There are 11 films that contain carbon to choose from. The aim is a minimum direct gap of 0.385 eV, within 0.050 eV. Candidates are calculated one after the other with PBEsol in GPAW 26.7.0.

For each candidate, the mean nearest-neighbour distance has already been calculated. We collect these values here.

\begin{tabular}{lrrr}
\hline
candidate & crystal structure & film & mean nearest-neighbour distance (Å) \\
\hline
Al2CS(11-20) & P3m1 & 5.2 Å & 1.9967 \\
K2PtC2(11-20) & P-3m1 & 7.6 Å & 2.0236 \\
Ge7C(11-20) & P3m1 & 7.6 Å & 2.2636 \\
VGaC2(11-20) & R3m & 8.2 Å & 1.8813 \\
VAlC2(10-10) & P6\_3mc & 5.7 Å & 1.9529 \\
Si2GeSnC2(010) & Cm & 3.4 Å & 1.9303 \\
BaCSNCl(010) & P2\_1/m & 4.6 Å & 1.9407 \\
Sr2Li2TeC(100) & Pmn2\_1 & 8.2 Å & 2.4149 \\
SnGeSiC(11-20) & P3m1 & 7.4 Å & 2.0500 \\
Al2TeC(11-20) & R3m & 9.0 Å & 2.1038 \\
Si5C(100) & Imm2 & 3.5 Å & 1.9613 \\
\hline
\end{tabular}

We draw on earlier results for films that contain carbon. In these, a larger mean nearest-neighbour distance usually comes with a smaller minimum direct gap. The search is guided accordingly.

A first calculation, for Si5C(100), gives a minimum direct gap of 1.337 eV. The value is too high. A larger mean nearest-neighbour distance is called for, so Al2TeC(11-20) comes next (2.1038 Å). The result is 0.585 eV. This is too high. The next candidate should have a larger mean nearest-neighbour distance. We take Ge7C(11-20), with a mean nearest-neighbour distance of 2.2636 Å. It gives 0.360 eV. The result matches the target of 0.385 eV. This crystal is the one sought.